## On the biaxial strain in the (001) plane required for a given density of Ti2FeS4 (C2/m)

The aim is to find the biaxial strain in the (001) plane at which the density of Ti2FeS4 (C2/m) equals 4.347 g/cm³, within a tolerance of 0.009 g/cm³. The calculations use PBEsol in VASP 6.6.1. The set of settings at which calculations were possible is limited to 0, +1, +2 and +3 %.

At +1 %, the initial run yields 4.465 g/cm³. The value obtained so far is too high. Since stretching a crystal usually lowers its density, the next run uses +3 %, which gives 4.344 g/cm³. Since this agrees with the target of 4.347 g/cm³ to within the tolerance, the search concludes after two runs. The runs, when interpolated, suggest that the value would equal 4.347 g/cm³ exactly at about +2.95 %.